Which biaxial strain in the (11-20) plane gives MgZnO2 (R-3m) a basal-plane lattice thermal conductivity at 300 K of 11.28 W/(m K), within 0.20 W/(m K)? To find out, we calculate the basal-plane lattice thermal conductivity at 300 K with PBEsol in VASP at several settings. We can carry out runs at -1.5, -0.75, 0, +0.75 and +1.5 % and at no other settings.

The first run, at -0.75 %, gives 12.48 W/(m K). We are above the target, and one run cannot show the way. A second run, at -1.5 %, gives 13.44 W/(m K). A straight line through the last two runs reaches the target at about +0.19 %. The nearest setting available is 0 %, which gives 11.42 W/(m K). We have our answer: 0 %, giving 11.42 W/(m K). It took three runs to get there.